Maximum zone-centre phonon frequency without LO shift as a selection criterion for crystals that contain bismuth

Among 13 crystals that contain bismuth, one is sought whose maximum zone-centre phonon frequency without LO shift lies within 6.0 cm⁻¹ of 198.6 cm⁻¹. The maximum zone-centre phonon frequency without LO shift is obtained candidate by candidate from PBE+D3(BJ) calculations in CP2K 2026.2.

The mean nearest-neighbour distance of each candidate is known from earlier calculations and is listed below.

| candidate | structure | mean nearest-neighbour distance (Å) |
|---|---|---|
| LiBiI4 | C2/m | 3.001 |
| BaBiS2Br | I4mm | 2.949 |
| AlInBi2 | P-4m2 | 2.815 |
| ZnHgBiI | P3m1 | 2.799 |
| Ca2ZnBi2 | Ibam | 2.936 |
| Ag2Bi3 | P-3m1 | 3.024 |
| BiSbSe3 | R3m | 2.879 |
| BiSbS3 | R3m | 2.754 |
| CuBiO3 | R-3c | 1.968 |
| Ga2In2Bi3As | R3m | 2.729 |
| Ag2Bi | P6/mmm | 2.940 |
| BiSb3Te4Se2 | Cm | 2.979 |
| Bi2Se3 | R-3m | 2.909 |

For crystals that contain bismuth, earlier calculations indicate that the maximum zone-centre phonon frequency without LO shift is mostly lower where the mean nearest-neighbour distance is larger. The selection of candidates follows this trend.

For Ga2In2Bi3As, the first candidate, the maximum zone-centre phonon frequency without LO shift comes out at 223.0 cm⁻¹. With the result above the target, ZnHgBiI follows, having a mean nearest-neighbour distance of 2.799 Å, which is larger. Its result is 205.6 cm⁻¹. Linear estimation from the last two results points to a mean nearest-neighbour distance near 2.827 Å. AlInBi2, whose mean nearest-neighbour distance is 2.815 Å, is the closest left, and it gives 280.9 cm⁻¹. The result for AlInBi2 moved away from the target, against the rule of thumb, so the mean nearest-neighbour distance evidently does not decide the matter alone. With the result above the target, Ag2Bi3 follows, having a mean nearest-neighbour distance of 3.024 Å, which is larger. Its result is 108.9 cm⁻¹. A straight line through the last two results puts the target at a mean nearest-neighbour distance of about 2.915 Å. Of the candidates left, Bi2Se3 comes nearest (2.909 Å), and it gives 181.2 cm⁻¹. From the last two results, a linear estimate suggests a mean nearest-neighbour distance of about 2.881 Å. The remaining candidate nearest to this is BiSbSe3 (2.879 Å), giving 197.4 cm⁻¹. That result is within the tolerance, and this crystal is therefore the one sought.